## Searching crystals that contain tellurium for a target minimum direct gap

Among 11 crystals that contain tellurium, we seek one with a minimum direct gap of 3.608 eV, allowing a deviation of 0.080 eV. Each candidate is calculated separately with G0W0@LDA, using ABINIT 10.8.3. The calculations start from crystal structures that had previously been relaxed with PBE. The table below gives the mean atomic mass of each candidate, which was already known before the search began.

| candidate | structure | mean atomic mass (u) |
|---|---|---|
| ZnTe | zinc blende | 96.5 |
| Li2Te | antifluorite | 47.2 |
| KLiTe | P4/nmm | 57.9 |
| SrTe | rock salt | 107.6 |
| ZnCdTe2 | P3m1 | 108.2 |
| Na2Te | antifluorite | 57.9 |
| K2Te | antifluorite | 68.6 |
| MgTe | zinc blende | 76.0 |
| MgTe | wurtzite | 76.0 |
| MgTe | NiAs type | 76.0 |
| PbTe | zinc blende | 167.4 |

Among crystals that contain tellurium, earlier results indicate that a higher mean atomic mass mostly goes with a smaller minimum direct gap, so the search was steered by the mean atomic mass of each candidate.

The search starts with MgTe (zinc blende), whose minimum direct gap comes out at 3.377 eV. Being below the target, this calls for a lower mean atomic mass. The next candidate is therefore K2Te, whose mean atomic mass of 68.6 u leads to 3.523 eV. That result is too low, so the next candidate is a crystal with a lower mean atomic mass: KLiTe, whose mean atomic mass is 57.9 u. It gives 3.651 eV. This crystal is the one that was looked for, and the search stopped here.